# Identifying, among crystals that contain platinum, a crystal with a specified net spin moment per atom

The aim here is to identify, among 8 crystals that contain platinum, a crystal whose net spin moment per atom equals 0.28 μB within 0.05 μB. Candidates are calculated one after another with vdW-DF in SIESTA 5.4.2. The crystal structures had been relaxed beforehand with PBEsol. The density of states near the Fermi level of each candidate is known from earlier calculations and is listed below.

```
candidate   structure  DOS within 0.2 eV of the Fermi level (states/eV per atom)
CoNi2PtRu4     P4/mmm                                                      1.423
MnFePt6        P4/mmm                                                      0.803
Fe4CoNi2Pt     P4/mmm                                                      0.856
CoNi2PtMo4     P4/mmm                                                      0.847
FeCoNiPt         Pmmm                                                      0.706
CoNi2Cu4Pt     P4/mmm                                                      1.221
MnFeNi3Pt3       Pmm2                                                      0.674
Fe2PdPt          Pmmm                                                      0.632
```

In earlier results for crystals that contain platinum, the density of states near the Fermi level and the net spin moment per atom mostly move in opposite directions, those with a higher density of states near the Fermi level having a smaller net spin moment per atom. This serves as a guide to the choice. For MnFePt6, the first candidate, the calculation yields 1.07 μB. Being too high, this value points to a crystal with a higher density of states near the Fermi level. CoNi2Cu4Pt, with 1.221 states/eV per atom, is calculated next and gives 0.30 μB. This crystal thus satisfies the criterion, and the search ends here.